For TiTaO4 (Cmmm) we ask which pressure gives a mean nearest-neighbour distance of 1.970 Å within 0.002 Å. The answer comes from a series of PBEsol calculations carried out in VASP 6.6.1. We can only run the calculation at the following settings: 0, 2.5, 5, 7.5 and 10 GPa.

The first run, at 10 GPa, gives 1.962 Å.

The current value is too low, and since pressure usually brings the atoms closer together, we choose 7.5 GPa for the next run. It yields 1.969 Å. This matches the target of 1.970 Å within the tolerance, so the search stops after two runs.